Aim: find among 13 crystals of space group Cm one whose minimum optical phonon frequency is 55.96 cm⁻¹, within 3.00 cm⁻¹. Candidates are run one by one with MACE-MPA-0 in MACE. Earlier calculations give the following values of bulk modulus for the candidates.

| candidate | bulk modulus (GPa) |
|---|---|
| Co3RuSi2Ge2 | 179 |
| In3Au2PdSn6 | 46 |
| Zn3CdHg2Se6 | 46 |
| NiPtRu2 | 260 |
| YAl4InN6 | 152 |
| TaW2Si5Ge | 244 |
| GaB5P6 | 128 |
| Al2InSb2As | 50 |
| HfGe2SnO8 | 153 |
| TaVH | 186 |
| Ni3Sn3Bi | 91 |
| Zn5CoO6 | 131 |
| ScAl4Ga3N8 | 166 |

Previous results suggest that, for crystals of space group Cm, the minimum optical phonon frequency is mostly higher where the bulk modulus is higher. Candidates are picked with this in mind.

First up is TaVH, which gives 170.62 cm⁻¹. That is too high, so a crystal with a lower bulk modulus is next: In3Au2PdSn6, whose bulk modulus is 46 GPa. It gives 17.23 cm⁻¹. By a linear estimate the target sits at a bulk modulus of about 81 GPa, so the next candidate is Ni3Sn3Bi, with 91 GPa, the nearest of those left. Result: 77.88 cm⁻¹. On a straight line through the last two results, the target would lie at a bulk modulus of roughly 75 GPa. Among the remaining candidates Al2InSb2As comes closest, with 50 GPa. It gives 54.39 cm⁻¹. This crystal meets the target of 55.96 cm⁻¹, so no further candidates need checking.